The task is to find the biaxial strain in the (001) plane at which Si2N2O (Cmc2_1) has an in-plane stress of −6.8 GPa, to within 0.8 GPa. The in-plane stress is calculated with PBE in GPAW. Calculations can only be carried out at the following settings: -2.4, -1.2, +1.2 and +2.4 %.

The search begins with a run at +2.4 %, which gives 8.3 GPa. It is known that more stretching needs more tensile stress. Since the value so far is too high, this points the search toward +1.2 %, and that setting gives 4.1 GPa. A straight line through the last two runs reaches the target at about −1.9 %. The nearest available setting is −2.4 %, which gives −7.0 GPa. This meets the target of −6.8 GPa within the tolerance, and the search ends.